The question in this section is which of 10 crystals that contain tin has an effective hole mass of 0.614 mₑ, to within 0.030 mₑ. The effective hole mass was calculated one candidate at a time with r2SCAN+D3(BJ) in VASP.

The table below lists the band gap of each candidate, taken from earlier calculations.

| candidate | structure | band gap (eV) |
|---|---|---|
| SiSn3Se4S4 | P-3m1 | 0.677 |
| CdSnS2 | R3m | 0.984 |
| ZrSn3S8 | P2/m | 0.886 |
| Sn2Se3S | Pc | 1.031 |
| ZnSn2O3 | Cmm2 | 0.779 |
| ZrPtSn2Se8 | P2/m | 0.488 |
| MgSn5O6 | Cm | 0.922 |
| Si4SnC5 | P3m1 | 0.901 |
| Sn4SeS7 | P3m1 | 0.968 |
| SnSe2 | P6_3mc | 0.769 |

In earlier results for crystals that contain tin, the band gap and the effective hole mass mostly rise together, with a larger band gap going with a larger effective hole mass, and this guided the choice.

The calculation for CdSnS2, the first candidate, gives 0.922 mₑ.

Since the result is too high, I moved to ZnSn2O3, whose band gap is smaller at 0.779 eV, and this gives 0.390 mₑ.

A linear estimate based on the last two results suggests a band gap of about 0.865 eV. Of the remaining crystals, ZrSn3S8 (0.886 eV) lies nearest to this, and its result is 0.642 mₑ.

With 0.642 mₑ, ZrSn3S8 is close enough to 0.614 mₑ, and the search finished after three runs.